So here's the problem: for LuAuGe (P6_3mc), what biaxial strain in the (0001) plane gives a mean nearest-neighbour distance of 2.77 Å, to within 0.01 Å? We'll work it out with PBEsol calculations in the unnamed code. The set of possible runs is limited to 0, +1.5, +3 and +4.5 %.

Starting at 0 %, the result is 2.71 Å.

The current value is too low. It is known that stretching a crystal usually moves its atoms apart. Following that, the next setting is +3 %, with a result of 2.77 Å. So the result falls within the tolerance, and the search is finished after two runs.